# Finding a crystal with a given substitution energy among zinc-doped crystals

The aim was to find, among 12 zinc-doped crystals, one whose substitution energy is 6.879 eV to within 0.200 eV, calculating candidates one after another with r2SCAN+rVV10 in the unnamed code. Earlier calculations give the distance to the site's neighbours of each candidate, listed below.

| candidate | crystal structure | defect | mean distance to neighbours (Å) |
|---|---|---|---|
| AlNi7 | Fm-3m | Zn-doped, cell of 32 atoms | 2.47 |
| NiIr2RuSi8 | Cmmm | Zn-doped, cell of 24 atoms | 2.50 |
| Ga6P5N | Cm | Zn-doped, cell of 36 atoms | 2.14 |
| GeSb2Te4 | R3m | Zn-doped, cell of 28 atoms | 2.60 |
| CaLiSn | P-6m2 | Zn-doped, cell of 36 atoms | 2.77 |
| GeO2 | P3_121 | Zn-doped, cell of 27 atoms | 1.87 |
| BN | P6_3/mmc | Zn-doped, cell of 48 atoms | 1.87 |
| GaInBiAs | R3m | Zn-doped, cell of 28 atoms | 2.55 |
| PbTe | rock salt | Zn-doped, cell of 32 atoms | 3.18 |
| V3Cu2 | I4/mmm | Zn-doped, cell of 25 atoms | 2.71 |
| GaAlAs2 | Cm | Zn-doped, cell of 36 atoms | 2.43 |
| MnAl12 | Im-3 | Zn-doped, cell of 26 atoms | 2.75 |

In earlier results for zinc-doped crystals, the substitution energy was mostly lower where the distance to the site's neighbours was larger. The search uses this as a guide.

A first calculation for Zn-doped MnAl12 yields a substitution energy of 0.208 eV.

The result is under the target, so the next choice was Zn-doped BN, with its smaller distance to the site's neighbours of 1.87 Å. It gives 6.749 eV.

With this the target of 6.879 eV is met within the tolerance, and this crystal is the answer.